The aim is to find the biaxial strain in the (001) plane that brings the volume per atom of MgZnO2 (P4/mmm) to 9.38 Å³, to within 0.01 Å³. Each run is a calculation with rigid-ion Morse in LAMMPS. Calculations are available only at -0.75, 0, +0.75 and +1.5 %.

The first run, at +1.5 %, gives 9.47 Å³. The value found up to this point is too high. Stretching a crystal usually gives it more volume, so the search moves to +0.75 %, where the result is 9.38 Å³. The search ends at +0.75 %, where the value of 9.38 Å³ meets the target, after two runs.